The question here is at which biaxial strain in the (0001) plane the density of Ti5TaAl2C4 (P3m1) reaches 5.77 g/cm³, within 0.01 g/cm³. Calculations with PBEsol in VASP are used to answer it. Only the settings -1.2, 0, +1.2 and +2.4 % were available for the runs.

Starting at +1.2 %, the calculation gives 5.67 g/cm³.

It is known that stretching a crystal usually lowers its density. With the present value too low, the next run therefore uses -1.2 %, which yields 5.87 g/cm³.

Drawing a straight line through the last two results puts the target at about 0.0 %, so the next run is at 0 %, the nearest setting available. It gives 5.77 g/cm³.

This is within the tolerance, so the search ends here.